The question now is at which pressure the lattice parameter a of Cu (fcc) reaches 3.51 Å, to within 0.01 Å. I answer it with PBEsol calculations in GPAW. My calculations are limited to the following settings: 0, 2.5, 5, 7.5 and 10 GPa.

The first run, at 7.5 GPa, gives 3.53 Å. I have a value that is too high. Because pressure usually shortens the lattice parameters, the next setting to try is 10 GPa, and it yields 3.51 Å. That meets the target 3.51 Å within the tolerance, and I stop.